Which of 10 crystals that contain germanium has a shear modulus of 65.7 GPa, within 2.0 GPa? The shear modulus is calculated with PBE in CP2K, one candidate at a time.

Earlier calculations give the following values of volume per atom for the candidates.

\begin{tabular}{lrr}
\hline
candidate & structure & volume per atom (Å³) \\
\hline
CsGeI2Cl & Pmmm & 39.52 \\
Pt2SiGe & P2\_1/m & 16.20 \\
Si2Ge & I-4m2 & 21.50 \\
Si6Ge5Sn & P31m & 23.01 \\
Ge3N4 & Fd-3m & 10.43 \\
GePb & wurtzite & 33.48 \\
Si4Ge3C & P-43m & 18.57 \\
HfGe2SnO8 & C222 & 12.77 \\
MgGeN2 & R3m & 12.55 \\
Cd2SiGeAs4 & I-4 & 25.77 \\
\hline
\end{tabular}

In previous results for crystals that contain germanium, the shear modulus is mostly lower when the volume per atom is larger. That trend guides which candidate to try.

First calculated: Pt2SiGe, giving 61.4 GPa. The result is too low. We move to a crystal with a smaller volume per atom, HfGe2SnO8 (12.77 Å³), which gives 56.0 GPa. Contrary to the rule of thumb, HfGe2SnO8 lands further from the target. The volume per atom is clearly not all that counts. We continue. Since the value lies below the target, we take Ge3N4, whose volume per atom is smaller at 10.43 Å³. Its result is 155.9 GPa. The linear estimate from the last two results is a volume per atom of about 12.54 Å³. The closest remaining candidate is MgGeN2 (12.55 Å³). It gives 65.2 GPa. This crystal is the one that was looked for, so the search stops here.